## Search over the biaxial strain in the (100) plane for a specified density in Ge2SnTe3 (Cm)

Target: a density of 6.08 g/cm³ for Ge2SnTe3 (Cm), within 0.01 g/cm³. The setting varied is biaxial strain in the (100) plane, and each run is carried out with PBE in CP2K 2026.2. The permitted settings are fixed at -3, -2, -1 and 0 %, and no other values can be requested.

Starting at -1 % gives a value of 5.88 g/cm³.

Because stretching a crystal usually lowers its density and the current value is too low, the workflow selects -3 % as the next setting. It returns 6.08 g/cm³.

As this falls within the tolerance, the search is complete after two runs.